The task is to find, among 10 crystals of space group Pmm2, a crystal with a density of 4.826 g/cm³ give or take 0.200 g/cm³. We work through the candidates one by one, using PBE in Quantum ESPRESSO.

The table below lists the mean atomic mass of each candidate, which is already known.

```
candidate,mean atomic mass (u)
Sc2Zn4CoPb4,112.7
ZrHf2NbO8,55.8
Cd4Hg4Te6SeS,133.0
TiTa2WSi4,88.2
Sr2CdGeO5,48.9
CaZr2SnO6,43.7
RePC,76.4
CaMgAsCl,43.7
ZnCd2SnO4,59.1
AgPtMo2,123.7
```

We can use what earlier results tell us about crystals of space group Pmm2. In these, the ones with a higher mean atomic mass mostly also have a higher density, and this steers the search.

We begin with AgPtMo2, which gives 12.977 g/cm³. That is too high, so next we take a crystal with a lower mean atomic mass: CaZr2SnO6, whose mean atomic mass is 43.7 u. It gives 4.747 g/cm³. With that, this crystal meets the target of 4.826 g/cm³, and no further candidates need checking.